For Si9Ge (Cm), the share of Si replaced by B is varied until the lattice parameter b equals 3.8166 Å within 0.0080 Å. Each run is a PBEsol calculation in the unnamed plane-wave code. The set of permitted settings is 0, 3.7, 5.56 and 11.11 %. Runs outside this set are not possible.

At 11.11 %, the first result is 3.6917 Å.

The extreme setting used first gave a value below the target, so the search continues on one side only, with 3.7 %. The result is 3.8127 Å.

The result meets the target of 3.8166 Å within tolerance. The search ends after two runs.